This section seeks the biaxial strain in the (010) plane at which WSiGe (C2/m) attains a density of 11.333 g/cm³, to within 0.040 g/cm³, using PET-OMAD-S as implemented in UPET. Calculations are available only at -2.4, -1.2, 0, +1.2 and +2.4 %, so the answer can be given only in terms of these settings.

The first setting tried is 0 %, which gives 11.133 g/cm³. It is established that stretching a crystal usually lowers its density. As the value found up to this point is too low, the search continued at −2.4 %, where the calculation gave 11.516 g/cm³. A linear estimate from the two latest runs gives about −1.3 % for the target, and the nearest available setting, −1.2 %, produces 11.323 g/cm³. This falls within the tolerance around the target of 11.333 g/cm³, so the search closes after three runs.